Calculations with PBEsol in CP2K 2026.2 are run on 10 films with (100) faces in turn. The aim is an ionisation energy of 5.481 eV. The tolerance is 0.100 eV. Before these calculations, the structures had been relaxed with HSE06. The following table lists the band gap of each candidate. These values come from earlier calculations.

```
candidate        crystal structure    film  band gap (eV)
TeO2(100)               P2_12_12_1   8.6 Å            2.5
HfO2(100)                   P2_1/c  15.1 Å            3.8
TaZn2N3(100)                Cmc2_1   9.7 Å            2.3
CdHg2Se2S(100)              Cmc2_1  12.8 Å            0.8
Sr3SiO(100)                   Pnma   7.1 Å            0.3
ZnCd4Te4Se(100)              I-4m2   4.5 Å            1.9
Cd4HgTe4Se(100)               Imm2   4.5 Å            2.0
SrAlGaSe4(100)              P4/nbm  15.3 Å            1.9
Zn2GeSnAs4(100)                I-4   8.6 Å            0.2
Ba2Cu2O3(100)                 C2/m  19.4 Å            1.7
```

Among films with (100) faces, a larger band gap mostly goes with a higher ionisation energy. The search uses this to choose the next candidate.

1. Candidate one is Ba2Cu2O3(100). It yields 3.391 eV.
2. Since the value is too low, the next crystal needs a larger band gap. TeO2(100) has a band gap of 2.5 eV. Its calculated value is 6.508 eV.
3. A straight line through the last two results puts the target at a band gap of about 2.2 eV. Among the remaining candidates, TaZn2N3(100) comes nearest, at 2.3 eV. It gives 5.711 eV.
4. The result lies above the target. The search moves to a smaller band gap. The next candidate is Cd4HgTe4Se(100), with 2.0 eV. It yields 5.400 eV.

Its result matches the target of 5.481 eV within the tolerance. This crystal is the one sought.